### Searching crystals that contain selenium for a given effective electron mass

Using TPSS in VASP 6.6.1, I calculate the effective electron mass of 11 crystals that contain selenium one by one until one comes to 0.73 mₑ, within 0.02 mₑ. Before these calculations, I relaxed the crystal structures with a different method, PBE+D3(BJ).

Before starting, I list the band gap of the candidates, which earlier calculations have already provided.

| candidate | band gap (eV) |
|---|---|
| MoSe2 (R3m) | 0.71 |
| BiSbTeSe2 (R3m) | 0.41 |
| Al4Se3S (P3m1) | 1.33 |
| GaInSe2 (R3m) | 0.48 |
| BiSb3Te2Se4 (Pm) | 0.32 |
| In4Se3S (P3m1) | 0.54 |
| WSeS (P6_3mc) | 0.80 |
| Al2TeSe (R3m) | 0.99 |
| Ga3InSe2S2 (P3m1) | 1.09 |
| MoSeS (P6_3mc) | 0.66 |
| BiSbTeSe2 (R-3m) | 0.38 |

Earlier results for crystals that contain selenium show that those with a larger band gap mostly have a larger effective electron mass. I use this to choose the next candidate.

Starting with WSeS, I find 0.47 mₑ. I need a higher value, so I go to a crystal with a larger band gap. For Ga3InSe2S2, with 1.09 eV, I get 0.14 mₑ. This does not follow the rule of thumb: the result for Ga3InSe2S2 is further from the target. So band gap is not everything, and the search goes on. Since the value is too low, I move to Al4Se3S, whose band gap is larger at 1.33 eV. The result is 0.74 mₑ. So this crystal is the one I wanted, and I stop here.